Which of 11 crystals that contain cobalt has a Debye temperature of 266 K, within 7 K? We answer this one candidate at a time. Each calculation uses PET-OMat-S in UPET 0.3.1. The table below lists the known mean atomic mass of each candidate.

| candidate | structure | mean atomic mass (u) |
|---|---|---|
| CoNiIrSi6 | I4mm | 53.2 |
| CoPtSiGe | P2_1 | 88.7 |
| Co2PdIrGe4 | Pm | 88.4 |
| CoNi6IrSi4Ge4 | Pm | 62.9 |
| HfCoNiSi2 | P4/nmm | 70.5 |
| In3CoCu | P3m1 | 93.4 |
| Co5Ir3 | Cmm2 | 108.9 |
| Co3Ni2Si10 | C2/m | 38.3 |
| CoRu2Mo | P-6m2 | 89.3 |
| GdCo2Ni3 | Cmmm | 75.2 |
| CoNiB | Fmmm | 42.8 |

Among crystals that contain cobalt, a higher mean atomic mass mostly goes with a lower Debye temperature. Earlier results show this. We use it to pick the next candidate.

We start with Co3Ni2Si10. The result is 474 K. The value is too high. We choose CoPtSiGe, whose mean atomic mass is higher, at 88.7 u. It returns 296 K. A straight line through the last two results puts the target at a mean atomic mass of about 97.2 u. Among those left, In3CoCu comes nearest, at 93.4 u. It gives 269 K. That is the crystal we wanted. The search took three runs.